## CrB (Cmcm): biaxial strain in the (001) plane needed for a given volume per atom

Target: volume per atom of 8.07 Å³ for CrB (Cmcm), within 0.02 Å³. Setting to vary: biaxial strain in the (001) plane. Calculations with PBEsol in CP2K 2026.2. Settings are limited to -1.6, -0.8, 0, +0.8 and +1.6 %. Other values cannot be run.

Started at 0 %. Result: 8.16 Å³. -1.6 % is next, because stretching a crystal usually gives it more volume and the value so far is too high. It gives 7.98 Å³.

From a straight line through the last two results: about -0.80 %. Nearest setting, -0.8 %, gives 8.07 Å³. The result is within the tolerance. The search is finished after three runs.